A maximum zone-centre phonon frequency without LO shift of 788.18 cm⁻¹, within 20.00 cm⁻¹, is sought among 10 crystals that contain lead. The maximum zone-centre phonon frequency without LO shift of each candidate is obtained separately from a PBE calculation in GPAW 26.7.0. Earlier calculations give the bulk modulus of each candidate, as listed in the table below.

```
candidate,bulk modulus (GPa)
SrPbF4 (R-3m),65.7
GePb3 (P-4m2),30.3
Ca2PbF6 (P-3m1),72.1
TiPbSO2 (P4/mmm),117.2
Sr2HfPbO6 (Fm-3m),137.6
SnPbTe2 (R-3m),38.6
GePb (zinc blende),36.4
Li2Pb (cubic Laves),25.1
Ge3Pb (Cmcm),44.5
SrTi2PbO6 (Fm-3m),172.4
```

Within crystals that contain lead, previous results suggest that a higher bulk modulus usually comes with a higher maximum zone-centre phonon frequency without LO shift, so the bulk modulus serves as a guide.

First to be calculated is TiPbSO2, which comes out at 375.16 cm⁻¹. That is too low, so a crystal with a higher bulk modulus is chosen next: SrTi2PbO6, whose bulk modulus is 172.4 GPa. It gives 786.33 cm⁻¹. This result lies within the tolerance, and the crystal is the one sought.